## Picking a crystal by formation energy from among crystals that contain manganese

The question here is which of 10 crystals that contain manganese has a formation energy of -0.5801 eV/atom, within 0.0700 eV/atom. We calculate the formation energy one candidate at a time with PBEsol in VASP. The table below gives the mean atomic mass of each candidate, which we know in advance.

```
candidate	mean atomic mass (u)
NbMnSn2 (P2_1)	96.3
MnGa2SiO6 (P-6m2)	31.8
SmMn2AlAs (I4mm)	72.4
MnCrB8 (C2/m)	19.3
MnFeP2O6 (R3m)	26.9
MnCrP2 (Pnnm)	42.2
MnAuSb (I-4m2)	124.6
MnBiS2Cl (C2/m)	72.7
MnAu5 (Cmmm)	173.3
NaMnO2 (P-1)	27.5
```

To choose the next candidate, we lean on earlier results for crystals that contain manganese, which show that those with a higher mean atomic mass mostly have a higher formation energy.

First up is NbMnSn2, with a formation energy of 0.0122 eV/atom.

Too high. MnCrP2, whose mean atomic mass is 42.2 u, is lower in mean atomic mass and gives -0.5686 eV/atom.

That settles it: this is the crystal we were looking for, found after two runs.